**Finding the pressure that gives RuAs2 (Pnnm) a chosen isotopically pure lattice thermal conductivity at 300 K**

At what pressure does the isotopically pure lattice thermal conductivity at 300 K of RuAs2 (Pnnm) come to 40.9 W/(m K), within 0.4 W/(m K)? Calculations with PBEsol in Quantum ESPRESSO answer this. The available settings are limited to 0, 2, 4 and 6 GPa.

The first run, at 0 GPa, gives 38.3 W/(m K).

The value from the first run, made at one end of the range of settings, is too low. The remaining candidates all lie on one side of it. Taking 4 GPa next, we get 43.6 W/(m K).

From a straight line through the previous two runs, the estimate is about 2.0 GPa. The next run is at 2 GPa, as near to it as we can get, giving 40.9 W/(m K).

The search is complete after three runs. The setting 2 GPa gives 40.9 W/(m K), which meets the target of 40.9 W/(m K).